## Finding the biaxial strain in the (001) plane that gives HfTiCN (P4/mmm) a chosen strain normal to the plane

The task here is to find the biaxial strain in the (001) plane that brings the strain normal to the plane of HfTiCN (P4/mmm) to 0.79 %, with a tolerance of 0.08 %. The answer comes from calculations with PBE using CP2K 2026.2. Calculations are available only at the following settings: -2, -1, +1 and +2 %.

The first run, at −1 %, gives 0.42 %. The value so far is too low. Since a crystal that is stretched in a plane usually gets thinner across it, the next setting should lie on the side this indicates, so we try −2 %. It gives 0.84 %. The search therefore ends after two runs, since the result is within the tolerance. Interpolated between the runs, the value would equal 0.79 % at about −1.88 %.